For WMo (Ama2), I look for the share of Mo replaced by Ta that brings the lattice parameter b to 7.34 Å, with a tolerance of 0.01 Å. Each run is a PBE calculation in SIESTA. The settings at which I am able to carry out runs are 0, 25, 50, 75 and 100 %.

I start with a run at 0 % and obtain 7.16 Å. My first run used a setting at the end of the range, and its value came out too low. Only settings on one side remain, so I try 50 % next, which gives 7.25 Å.

Fitting a straight line through the two latest runs, I estimate 100 %. At 100 %, the closest setting available, the value is 7.34 Å. With this I have reached 7.34 Å within the tolerance, after three runs in all.